For Ga2SbP (P-4m2), the lattice parameter a depends on the share of Sb replaced by As. We look for the setting that gives 5.70 Å, within 0.01 Å, using PBE in the unnamed code. The available settings are limited to 0, 33.3, 66.7 and 100 %. Other settings cannot be computed.

A first calculation at 33.3 % gives 5.78 Å. Too high. Since one run gives no direction, the next run is at 66.7 %, and it yields 5.70 Å. We are now within the tolerance, and the search is complete.